## A target bulk modulus among crystals that contain lutetium

Out of 12 crystals that contain lutetium, one with a bulk modulus of 101 GPa is sought, within 5 GPa. Each candidate is calculated in turn with PBE in VASP.

Previous calculations provide the formation energy for all candidates:

\begin{tabular}{lrr}
\hline
candidate & structure & formation energy (eV/atom) \\
\hline
NaLuO2 & I4\_1/amd & -2.882 \\
LuSc2AlO6 & R3 & -3.342 \\
LuTlTe2 & R-3m & -1.004 \\
LuS & zinc blende & -1.486 \\
LuAl2 & cubic Laves & -0.486 \\
LuAl2BiO6 & R3 & -2.641 \\
LuInN2 & P4/mmm & -0.771 \\
LuYO3 & P-3m1 & -3.577 \\
LuSbO4 & P2\_12\_12 & -2.301 \\
LuS & NiAs type & -1.771 \\
LuScAl2O6 & P-3m1 & -3.296 \\
LuH2Cl & P6/mmm & -1.063 \\
\hline
\end{tabular}

The search relies on a trend seen in earlier results for crystals that contain lutetium. Those with a higher formation energy mostly have a lower bulk modulus.

1. First comes LuTlTe2, with a bulk modulus of 32 GPa.
2. Since the value is too low, LuAl2BiO6 is chosen next for its lower formation energy, -2.641 eV/atom. It gives 144 GPa.
3. Joining the last two results by a straight line suggests a formation energy of about -2.013 eV/atom. LuS (NiAs type), at -1.771 eV/atom, is the nearest remaining candidate and gives 100 GPa.

That matches the target of 101 GPa, so this is the crystal sought. The search stops here.